Al5GaAs6 (Pmm2): setting the minimum direct gap by adjusting the biaxial strain in the (001) plane

The aim was a minimum direct gap of 1.24 eV for Al5GaAs6 (Pmm2), within 0.02 eV, by adjusting the biaxial strain in the (001) plane. All runs were PBE+D3(BJ) calculations in GPAW. I should mention that the crystal structures were relaxed beforehand with PBE, not with the method used here. The calculations can only be run at -3, -1.5, 0, +1.5 and +3 %.

A first calculation at 0 % came out at 1.43 eV.
That is above the target. To see which way the value moves, a second run was needed, and at -1.5 % it gave 1.48 eV.
Since the last step took the value further from the target, I switched to +1.5 %, on the other side, which gave 1.24 eV.
That falls within the tolerance, so no further runs were needed.